Effect of biaxial strain in the (110) plane on the strain normal to the plane of InPt5P (P4/mmm), with a target value in view

I search for the biaxial strain in the (110) plane that brings the strain normal to the plane of InPt5P (P4/mmm) to −0.683 % ± 0.070 %, calculating with PBE in VASP 6.6.1. Available settings: -1, -0.5, +0.5 and +1 %. Calculations at other settings are not possible.

The first run, at −1 %, gives 0.787 %. My current result is too high, and a crystal that is stretched in a plane usually gets thinner across it. I therefore chose −0.5 % and obtained 0.380 %.

The linear estimate from the last two runs is about +0.81 %. I run the closest setting, +1 %, and get −0.688 %. It matches the target of −0.683 % within the tolerance. Search complete.

Below are the runs described above, listed from first to last.

```
strain (%)  normal strain (%)
−1                      0.787
−0.5                    0.380
1                      −0.688
```